### Setting the transverse strain of Zn2Cd3S5 (R3m) by varying the strain along [11-20] under uniaxial stress

At which strain along [11-20] under uniaxial stress does the transverse strain of Zn2Cd3S5 (R3m) reach 0.614 %, within 0.060 %? Calculations with PBE in VASP answer this. Runs can only be done at -2, -1, +1 and +2 %. Nothing in between is available.

A first run at +2 % gives a value of -0.644 %. The value so far is too low. Since a crystal that is stretched in one direction usually shrinks across it, the next run moves to +1 %, which gives -0.320 %.

Joining the last two results by a straight line gives about -1.9 % for the target. At -2 %, the nearest setting, the result is 0.631 %. This lies within the tolerance, and the search ends.

The following table summarizes every run so far, in chronological order.

```
strain (%)  transverse strain (%)
2                          -0.644
1                          -0.320
-2                          0.631
```